Goal of this workflow: a volume per atom of 10.232 Å³ (within 0.020 Å³) for TaAlO4 (Pbcn), reached by adjusting the biaxial strain in the (010) plane. Each run is a PBEsol calculation in VASP. The set of settings that can be run is fixed to -1.6, -0.8, 0, +0.8 and +1.6 %.

The first run, at 0 %, gives 10.041 Å³. The result so far is too low. Since stretching a crystal usually gives it more volume, the next run moves to +0.8 %, which gives 10.138 Å³. From the last two runs, a linear estimate lands at about +1.58 %. The closest setting we have is +1.6 %. There the value is 10.237 Å³. This is within the tolerance of the target, so the search stops here.

The runs described above are collected below in the order they were made.

```
strain (%),volume per atom (Å³)
0,10.041
0.8,10.138
1.6,10.237
```